This search asks which of 9 crystals of space group Cm reaches an effective hole mass of 0.248 mₑ, within 0.050 mₑ. The effective hole mass is computed for a single candidate at each step, with PBEsol in VASP. Here is the band gap of each candidate, as found in earlier calculations.

| candidate | band gap (eV) |
|---|---|
| YGaN2 | 1.366 |
| CaGaTlN2 | 0.583 |
| LuY3Si6N8O6 | 2.671 |
| LiAsSe2 | 0.373 |
| Zn4S3O | 0.687 |
| B3AsP2 | 0.885 |
| Zr2WMoO10 | 0.747 |
| AlGa9In2N12 | 1.512 |
| Mg2CdGe3O6 | 1.321 |

In earlier results for crystals of space group Cm, band gap and effective hole mass mostly rise together: a larger band gap tends to mean a larger effective hole mass. Our first calculation is for CaGaTlN2, and it gives an effective hole mass of 0.428 mₑ. Since the result is above the target, we pick a crystal with a smaller band gap, namely LiAsSe2 (0.373 eV). It gives 0.253 mₑ. With this result within the tolerance, we have found our crystal after two runs in total.